**Search over strain along [100] under uniaxial stress for a set transverse strain in Al5As3P2 (I-4m2)**

MACE-MPA-0 calculations in MACE 0.3.16 are used to find the strain along [100] under uniaxial stress that gives Al5As3P2 (I-4m2) a transverse strain of −0.32 %. A result within 0.06 % counts as a match. Only -2, -1, +1 and +2 % can be used as settings.

The first run, at −1 %, gives 0.31 %. So far the result is too high. Since a crystal that is stretched in one direction usually shrinks across it, the search moves to +1 %. The value there is −0.31 %. The search ends here, after two runs. The result is within the tolerance.